I have 11 crystals that contain oxygen to choose from and want one with a minimum direct gap of 2.3 eV, within 0.1 eV. The minimum direct gap is calculated with PBEsol in VASP, candidate by candidate. The table shows the formation energy of the candidates, taken from earlier calculations.

```
candidate   structure  formation energy (eV/atom)
AgNbO3          Fd-3m                     -1.7166
KLaO2            R-3m                     -2.7264
Sr3BPO3      P6_3/mmc                     -2.3965
Sr3ZrTiO7        I4mm                     -3.2336
La2YAl3O9        Cmmm                     -3.4114
Pb3O4        P4_2/mbc                     -1.0952
HfO2           P3_121                     -3.2844
BaSr2Ti3O9      P-3m1                     -3.2725
Ti3SiO8          P2/m                     -3.0314
Hg3PBrO4        P2_13                     -1.1729
Sr2MoPbO6       Fm-3m                     -2.1524
```

For crystals that contain oxygen, earlier results suggest that the minimum direct gap is mostly smaller where the formation energy is higher. I let this guide the search. First I calculate AgNbO3, which gives 1.4 eV. Since the value is too low, I choose a crystal with a lower formation energy, namely Sr3BPO3 at -2.3965 eV/atom. Its result is 2.3 eV. So this is the crystal the search was after, and I stop here.